The task is to find the biaxial strain in the (100) plane for which the mean nearest-neighbour distance of HfSiO4 (Cmmm) equals 1.8529 Å, allowing 0.0010 Å. Runs are done with PBE in VASP. The available settings are -2.4, -1.2, 0, +1.2 and +2.4 %. No runs are possible between or beyond them.

First run at 0 %: 1.8621 Å. As the value is too high and stretching a crystal usually moves its atoms apart, the search moves to -2.4 %. This gives 1.8525 Å.

That meets the target of 1.8529 Å within tolerance. No further runs needed. The runs, interpolated, would give exactly 1.8529 Å at about -2.30 %.